This entry tracks a search for the biaxial strain in the (010) plane that brings the density of CsYCdSe3 (Cmcm) to 5.126 g/cm³, within 0.010 g/cm³, using AM05 calculations in SIESTA. Bear in mind that we can only look at -2, -1, 0, +1 and +2 %, since those are the settings for which runs can be done here.

Starting from 0 %, the first result is 4.979 g/cm³.

The value so far is too low. Since stretching a crystal usually lowers its density, the next setting to try is -2 %, which gives 5.122 g/cm³. That meets the target within the tolerance, which ends the search after two runs.